For Ti (hcp), the bulk modulus depends on share of Ti replaced by Sc. The aim is a value of 57.7 GPa, within 1.0 GPa. The calculations are done with r2SCAN in VASP. The settings at which a calculation may be performed are restricted to 0, 50, 87.5 and 100 %.

The search begins at 87.5 %. There the value is 60.1 GPa. This is too high. One run does not show which way to go. So the second run is at 100 %. It gives 55.1 GPa. The search ends without a match. 87.5 % and 100 % are neighbouring settings. Their results bracket 57.7 GPa. Both miss the tolerance. 87.5 % comes closest, with 60.1 GPa. Linear interpolation puts the target at about 94 %.